# Matching a wanted refractive index among crystals of space group Pm-3m

Here the aim is to find, among 8 crystals of space group Pm-3m, one with a refractive index of 1.443, within 0.050. The calculations use PBEsol in VASP 6.6.1 and cover one candidate at a time.

Below, the band gap of each candidate is given. All values stem from earlier calculations.

```
candidate  band gap (eV)
K4HF3              4.083
Li4H3Cl            3.890
Ce3HfO8            1.918
Ca3AsF3            2.186
Ba3PbSe4           1.544
Ba4Te3S            1.542
Li4HI3             3.321
Rb3NaF4            5.033
```

Among crystals of space group Pm-3m, the band gap and the refractive index mostly move in opposite directions. So a larger band gap points to a lower refractive index. This guides the next choice.

First, Li4H3Cl is calculated. The result is 1.939. This lies above the target. A crystal with a larger band gap is tried next: Rb3NaF4, at 5.033 eV. The result is 1.446. The value is close enough to 1.443. This crystal is therefore the answer.